**Determination of the pressure at which BaMgC2O6 (R-3c) attains a prescribed effective hole mass**

The aim is to find the pressure that brings the effective hole mass of BaMgC2O6 (R-3c) to 2.608 mₑ, within 0.100 mₑ. This is done by a sequence of calculations with PBE in VASP. The settings open to calculation are restricted to 0, 4, 8, 12 and 16 GPa.

The starting point is 0 GPa, for which 4.418 mₑ is found.

A value that is too high was obtained in the first run, which used the end point of the range of settings. The remaining settings all lie on one side of it, and 4 GPa is taken next. It gives 2.923 mₑ.

The direction of the last step was correct, but its size was too small. At 8 GPa, further along, 2.276 mₑ is obtained.

Between 4 GPa and 8 GPa, which are adjacent among the available settings, the result passes through the target of 2.608 mₑ. Neither setting, however, gives a value within the tolerance. The nearest value, 2.923 mₑ, is found at 4 GPa, and a straight line between the two results meets the target at about 5.9 GPa.

All runs described in the preceding paragraphs are collected in the following table, in the order in which they were performed.

| pressure (GPa) | hole mass (mₑ) |
|---|---|
| 0 | 4.418 |
| 4 | 2.923 |
| 8 | 2.276 |